For LiHF2 (R-3m), the question is which biaxial strain in the (0001) plane gives a band gap of 8.269 eV, with a tolerance of 0.010 eV. The runs use revPBE+D3(BJ) in CP2K. Calculations are available only at -2, -1, 0, +1 and +2 %.

Starting at 0 %, the result is 8.330 eV. That is too high. To find out which way the value moves, a second run is made at +2 %, and it gives 8.195 eV. A straight line through the last two runs reaches the target at about +0.9 %. The nearest available setting is +1 %, which gives 8.263 eV. That is close enough to the target of 8.269 eV, and the search stops here.

All the runs described above are collected in the following table, in the order they were carried out.

```
strain (%),band gap (eV)
0,8.330
2,8.195
1,8.263
```